I search for the biaxial strain in the (001) plane that gives NbV2In (Ama2) an in-plane stress of 1.642 GPa, within 0.300 GPa. The runs use PBE in GPAW 26.7.0. The available runs cover -1.5, -0.75, +0.75 and +1.5 %, with nothing in between.

The first result, at +1.5 %, is 2.743 GPa. At this point the result is too high, and more stretching needs more tensile stress. That points to +0.75 %, and the run there gives 1.452 GPa. This lies within the tolerance, so I stop the search.